At which pressure does RbKAu2 (Heusler) have a volume per atom of 28.7 Å³, within 0.2 Å³? To be answered by PBEsol calculations in GPAW. Runs are available only at 0, 1, 2, 3 and 4 GPa.

At 0 GPa: 30.9 Å³. Value so far is too high. Since pressure lowers the volume per atom, the next setting is 2 GPa, which gives 28.2 Å³. Target lies between the results at 0 GPa and 2 GPa. Next run at 1 GPa: 29.4 Å³. Between 1 GPa and 2 GPa, which are neighbours among the available settings, the result passes 28.7 Å³, but neither run is within tolerance. Best available: 2 GPa, 28.2 Å³. Estimated crossing by linear interpolation: about 1.6 GPa.